We sought the strain along [100] under uniaxial stress at which the volume per atom of FeNi4 (C2/m) reached 10.882 Å³ to within 0.005 Å³, using CHGNet 0.3.0 calculations in the chgnet package. The available runs covered -0.8, 0, +0.8 and +1.6 % and no other settings.

Starting at 0 %, we obtained 10.848 Å³.
So far the value had been too low. As stretching a crystal usually gives it more volume, the search continued at +1.6 %, where the result was 10.915 Å³.
From a straight line through the last two points, the target lay at about +0.81 %. The run at +0.8 %, the nearest setting, gave 10.882 Å³.
It was within the tolerance, so the search stopped there.